## Among crystals that contain hafnium, a crystal with the right band gap

Among 10 crystals that contain hafnium, the search looks for one whose band gap comes to 0.47 eV, give or take 0.03 eV, calculating candidates one by one with PBE+D3(BJ) in VASP. Each candidate comes with a known mean atomic mass, collected in the table below.

| candidate | mean atomic mass (u) |
|---|---|
| Hf2Sn3Se5S5 (P3m1) | 84.55 |
| ZrHfSi2O8 (C2/m) | 37.82 |
| HfSnPbC (Pmm2) | 129.10 |
| ZrHfSeS3 (Cm) | 74.14 |
| ZrHf2Se6 (C2/m) | 102.45 |
| ZrHf2S6 (P-31m) | 71.17 |
| HfTiSe4 (C2/m) | 90.37 |
| Hf2Sn2TeSe4S3 (Pm) | 94.51 |
| HfVS4 (P2/m) | 59.61 |
| HfPt2SnS8 (C2/m) | 78.65 |

For crystals that contain hafnium, previous calculations show that those with a higher mean atomic mass usually have a smaller band gap, and the search makes use of this trend.

To start with, Hf2Sn2TeSe4S3 is calculated and gives 0.00 eV. Since the value is below the target, the search moves to a crystal with a lower mean atomic mass, namely HfPt2SnS8 (78.65 u), which gives 0.59 eV. Drawing a straight line through the two latest results suggests a mean atomic mass of roughly 81.88 u. The nearest remaining candidate is Hf2Sn3Se5S5, at 84.55 u, which yields 0.46 eV. With that, the target of 0.47 eV is met within the tolerance, and the search has found its crystal after three runs.